The search covers 17 crystals of space group Pm that contain sulfur, looking for one with a mean nearest-neighbour distance of 2.626 Å, within 0.020 Å. Each candidate is calculated separately with SevenNet-0+D3(BJ) in SevenNet.

The mean atomic masses of all candidates are known from the start:

```
candidate	mean atomic mass (u)
Li8Ge2SO7	19
HfSn3Se5S3	85
Sb4Se3SI4	105
CdHg5SeS5	113
ZrTiS6	41
InBi2SbTe4S2	123
Bi2Sb2TeSe2S3	104
Bi4Sb4Te5SeS6	112
Mo2TeSeS2	77
W4Te3S5	107
GaIn3Se2S2	80
CdHg5Se3S3	121
In4CuAg3S8	69
CdHg5S6	109
ZrHfSn2S8	64
Zr3HfSe6S2	83
Bi4Sb4Te3Se3S6	107
```

Among crystals of space group Pm that contain sulfur, a higher mean atomic mass has mostly gone with a larger mean nearest-neighbour distance in earlier results, and the search uses this to pick candidates. For GaIn3Se2S2, the first candidate, the result is 2.499 Å. The value falls short, which calls for a higher mean atomic mass. Next comes Bi2Sb2TeSe2S3, with 104 u, and it yields 2.766 Å. A linear estimate from the last two results points to a mean atomic mass near 91 u. The closest remaining candidate is HfSn3Se5S3, with 85 u, and its result is 2.626 Å. That matches the target of 2.626 Å within the tolerance, so the search ends with this crystal.